To find a crystal with an electron affinity of 3.361 eV, within 0.090 eV, among 12 films that contain indium, we calculate the electron affinity of the candidates one by one, with HSE06 in VASP. The geometry of each crystal comes from an earlier relaxation with PBEsol.

Earlier calculations give the band gap of each candidate, as listed below.

```
candidate        crystal structure                     film  band gap (eV)
InAlSb2(11-20)                 R3m                    9.0 Å          1.339
In2O3(0001)                   R-3c                    9.7 Å          2.874
In2AsP(11-20)                  R3m                    8.5 Å          1.766
In3As2P(100)                  Imm2                    4.3 Å          2.268
InTe(110)                     C2/m                   16.6 Å          0.537
In3SbAs2(11-20)               P3m1                    4.4 Å          1.979
InCuTe2(110)                 I-42d                    4.4 Å          1.722
YSc2InN4(100)               I4/mmm                   11.6 Å          2.017
InAuCl2(001)                     –   9 Å, Au at the surface          3.636
AlInAs2(11-20)                 R3m                    8.3 Å          1.793
InAs(110)                        –  11 Å, As at the surface          1.312
AlInSi2O7(001)                   –   9 Å, In at the surface          3.532
```

In earlier results for films that contain indium, the band gap and the electron affinity mostly move in opposite directions: a larger band gap tends to come with a smaller electron affinity. This informs which candidate we take. For InAlSb2(11-20), the first candidate, the electron affinity is 3.778 eV. That is too high, so we turn to a crystal with a larger band gap: AlInAs2(11-20), whose band gap is 1.793 eV. It gives 3.770 eV. The result exceeds the target. Next comes In3As2P(100), with a larger band gap of 2.268 eV, and it gives 3.315 eV. With this crystal the target of 3.361 eV is met, and the search ends after three runs.